Problem: which of 8 crystals that contain lanthanum has a band gap of 4.1 eV within 0.1 eV? The band gap is calculated one candidate at a time with PBE in Quantum ESPRESSO. Crystal structures were relaxed beforehand with r2SCAN.

Values of mean atomic mass, already known for all candidates, are as follows.

```
candidate,structure,mean atomic mass (u)
LaCuS2,R-3m,66.64
LaAl3,P6_3/mmc,54.96
LaCuSe2,R-3m,90.10
NaLaO2,R-3m,48.47
LaSi,Pnma,83.50
CaLaAuSi3,Amm2,76.70
LaScAg2O4,P2/m,57.95
LaCuO2,R-3m,58.61
```

Earlier results for crystals that contain lanthanum show that those with a higher mean atomic mass mostly have a smaller band gap. This guides the choice of the next candidate.

Run 1: LaCuS2, 2.2 eV.

Too low. Next: NaLaO2, with a lower mean atomic mass (48.47 u). Result: 4.1 eV.

This crystal is the one sought, and the search ends after two runs.